Tuning the density of TiNbAlC (P-3m1) by strain along [0001] under uniaxial stress

The question here is which strain along [0001] under uniaxial stress gives TiNbAlC (P-3m1) a density of 5.395 g/cm³, within 0.006 g/cm³, and we settled it with PBEsol calculations in VASP 6.6.1. The available runs are restricted to -4.5, -3, -1.5 and 0 %, and intermediate settings were not computed.

The search began at 0 %, where the value is 5.349 g/cm³. The value so far is too low, and since stretching a crystal usually lowers its density, the next run moved to −3 %, which gave 5.432 g/cm³. A straight line through the last two runs reaches the target at about −1.7 %. The nearest available setting is −1.5 %, which gives 5.392 g/cm³. This lies within the tolerance around the target of 5.395 g/cm³, so the search ends after three runs.